Which of 15 crystals of space group I4/mmm has a mean nearest-neighbour distance of 2.8483 Å, within 0.0400 Å? The mean nearest-neighbour distance was calculated for one candidate at a time with r2SCAN in VASP. The mean atomic mass is available for all candidates and is tabulated here.

```
candidate      mean atomic mass (u)
ZrHf4N5                        87.5
Nb3Au4                        152.4
WMo2                          125.2
Ga                             69.7
AlTc2                          73.7
Ba4TiTa2FeO12                  60.3
Ba2MnCu2Se2O2                  71.8
Nb2Cu3                         75.3
HfTaGe                        144.0
LaNi2B2C                       48.3
Y2SeO2                         57.8
RbN2                           37.8
Lu2MgO4                        62.6
Sr2MoO4                        47.9
NiRu2Si6                       47.7
```

Within crystals of space group I4/mmm, the mean atomic mass and the mean nearest-neighbour distance have mostly risen together in earlier results, those with a higher mean atomic mass having a larger mean nearest-neighbour distance. The next candidate is chosen accordingly.

Starting with LaNi2B2C, the result is 1.8967 Å. The value lies below the target. HfTaGe, whose mean atomic mass is higher at 144.0 u, is therefore calculated next and gives 2.7470 Å. As the result falls short of the target, the search moves to a higher mean atomic mass. The next candidate, Nb3Au4 (152.4 u), yields 2.8458 Å. Since the value is within the tolerance, this crystal is identified as the one sought, and no further candidates need to be examined.